### Locating a target in-plane stress for CdCu2SiTe4 (I-42m) by scanning the biaxial strain in the (110) plane

Using VASP at the HSE06 level, we search for the biaxial strain in the (110) plane that brings the in-plane stress of CdCu2SiTe4 (I-42m) to -2.460 GPa within 0.200 GPa. We considered exclusively the values -2.4, -1.2, +1.2 and +2.4 %.

Starting from -1.2 %, the result is -1.154 GPa. At this stage the result is too high. It is known that more stretching needs more tensile stress. The search therefore moves to -2.4 %, which yields -2.337 GPa. This lies within the tolerance of the target, so the search ends after two runs.